Exercise: finding a target bulk modulus among crystals that contain zirconium

The task is to find, among 11 crystals that contain zirconium, one with a bulk modulus of 145 GPa within 5 GPa. Candidates are calculated one after another using SevenNet-0 in SevenNet.

From previous calculations we already know the volume per atom of each candidate. These values are collected in the following table.

```
candidate	volume per atom (Å³)
Sr2ZrTaO6 (P4/mmm)	14.1
ZrV3 (Fm-3m)	15.8
Zr4HfC2O3 (R-3m)	12.7
ZrHfPb2O6 (R3m)	15.0
ZrMnAlCo (F-43m)	14.3
Zr3VC4 (Pm-3m)	12.3
Zr4AlInC2 (P-6m2)	18.1
Zr4HfS10 (I4/m)	20.5
ZrHf3Ti2N6 (C2/m)	11.2
ZrZnCu2Se4 (I-42m)	23.9
Zr4AlGeC2 (P-6m2)	17.3
```

In earlier results for crystals that contain zirconium, crystals with a larger volume per atom have usually had a lower bulk modulus. The search makes use of this trend.

Our first candidate, ZrMnAlCo, gives 134 GPa. This is too low, so the next candidate should have a smaller volume per atom: Zr4HfC2O3, with 12.7 Å³. It gives 198 GPa. From a straight line through the two most recent results, we need a volume per atom of about 14.0 Å³. Sr2ZrTaO6, with 14.1 Å³, is the closest of the remaining candidates and gives 160 GPa. Over three runs, no crystal matched. Taking the results and the search rule together, the volume per atom of the crystal sought ought to lie between 14.1 Å³ and 14.3 Å³. No candidate left untried has a value in that range, so the search ends here. The best result was 134 GPa, for ZrMnAlCo.